This search looks for the strain along [0001] under uniaxial stress that brings the volume per atom of Zn2CuAuGe2 (R3m) to 16.93 Å³ within 0.01 Å³, using VASP with PBEsol. The settings available for a run are -3, -2, -1 and 0 %, and nothing in between.

We start at 0 % and get 16.99 Å³. We know that stretching a crystal usually gives it more volume. With the current value too high, the workflow steps to −1 % and obtains 16.95 Å³. The direction is right and the step was too short. Going on to −2 %, we get 16.90 Å³. Neither −2 % nor −1 % gives a result within the tolerance, although the target 16.93 Å³ lies between them and no setting sits in between. We report −1 % as the closest, with 16.95 Å³. Drawing a straight line between the two results suggests the target would be reached near −1.4 %.